So here's the problem: for Cd4Te2SeS (Pmm2), what share of Cd replaced by Mg gives a band gap of 1.9 eV, to within 0.1 eV? We'll work it out with HSE03 calculations in VASP. Before these calculations, the crystal structures had already been relaxed with PBEsol. Runs exist for 0, 25, 50, 75 and 100 %. Those are the only settings we can pick from.

The first run, at 0 %, gives 1.2 eV. So the opening run was at the edge of the range, and it gave too low a value. There is no room to go further out, which means every remaining candidate is on one side. We take 50 % next and get 1.9 eV. That is within the tolerance, so the search ends here, after two runs.